# Determination of the pressure at which Ta3Nb4N7 (C2/m) attains a given mean nearest-neighbour distance

The question to be answered is at which pressure the mean nearest-neighbour distance of Ta3Nb4N7 (C2/m) reaches 2.1560 Å, within 0.0005 Å. It is answered by calculations with LDA in SIESTA 5.4.2. Only a limited set of settings is available for the calculations, namely 0, 1.5, 3 and 6 GPa.

The first run, at 3 GPa, gives 2.1508 Å. It is known that pressure usually brings the atoms closer together. With the current value too low, the setting is therefore moved to 0 GPa, and 2.1561 Å is obtained. The required value, 2.1560 Å, is reproduced within the tolerance, and the search is concluded. From interpolation between the runs, the setting for exactly 2.1560 Å is estimated to be about 0.06 GPa.